### Selecting crystals of two elements by their Debye temperature

Calculations with PET-OMAD-S in UPET were used to find which of 11 crystals of two elements has a Debye temperature of 493.9 K, within 10.0 K. We calculated one candidate at a time. For each candidate, the volume per atom has been calculated previously. The values are collected below.

| candidate | structure | volume per atom (Å³) |
|---|---|---|
| SrSe | rock salt | 29.8 |
| NiGe2 | fluorite | 15.2 |
| NiRu3 | P-6m2 | 12.7 |
| NbMo3 | Fm-3m | 15.8 |
| NiAs | NiAs type | 14.0 |
| GeTe | NiAs type | 26.2 |
| PtTe2 | CdI2 type | 24.5 |
| Al2Cu | I4/mmm | 14.1 |
| InSb | C2/m | 26.2 |
| K2S | antifluorite | 32.9 |
| GePb3 | P2/m | 27.9 |

Earlier results for crystals of two elements show that those with a larger volume per atom mostly have a lower Debye temperature. This trend guides the choice of candidates.

The first calculation, for Al2Cu, gave 279.9 K. With the result below the target, we turned to NiRu3, whose volume per atom of 12.7 Å³ is smaller. It yielded 494.7 K. It is therefore the crystal that was looked for. The search required two runs.